A band gap of 0.44 eV, with a tolerance of 0.10 eV, is to be found among 16 crystals that contain silicon. Each candidate is calculated separately with RPBE in Quantum ESPRESSO. All structures were relaxed with PBE before these calculations were carried out. The mean atomic mass is already known for every candidate and is listed below.

| candidate | mean atomic mass (u) |
|---|---|
| ZrHfTiSiO8 (I-4m2) | 39.5 |
| Zr2SiGeO8 (Cmm2) | 34.3 |
| MgSiO3 (C2/c) | 20.1 |
| CoPdSi2 (Pmc2_1) | 55.4 |
| NiPdSi2 (Pmc2_1) | 55.3 |
| SiPb (wurtzite) | 117.6 |
| Hf2Si4GeSnO16 (P-4m2) | 38.2 |
| Zr2HfSiO8 (Cmm2) | 43.1 |
| TiCo2Mo2Si3 (Cmcm) | 55.2 |
| CoPd3Si2Ge2 (Pm) | 72.5 |
| Co2Mo3Si3 (Cmcm) | 61.2 |
| ZnSiO3 (C2/m) | 28.3 |
| SrSc2Si2 (P4mm) | 46.7 |
| Si3Ge (C2/m) | 39.2 |
| SiGe (wurtzite) | 50.4 |
| Si2GeC (R3m) | 35.2 |

For crystals that contain silicon, earlier results show that a higher mean atomic mass mostly goes with a smaller band gap. This was used to guide the choice.

MgSiO3 was calculated first and gives 4.83 eV. The value is too high. A candidate with a higher mean atomic mass, Co2Mo3Si3 at 61.2 u, was calculated next and yields 0.00 eV. A linear estimate from the last two results places the target near a mean atomic mass of 57.5 u. The closest remaining candidate is CoPdSi2, at 55.4 u, which gives 0.00 eV. To bring the result up, SiGe was tried, having a lower mean atomic mass of 50.4 u. It gives 0.44 eV. With the target of 0.44 eV matched within tolerance, the search ends at this crystal after four runs.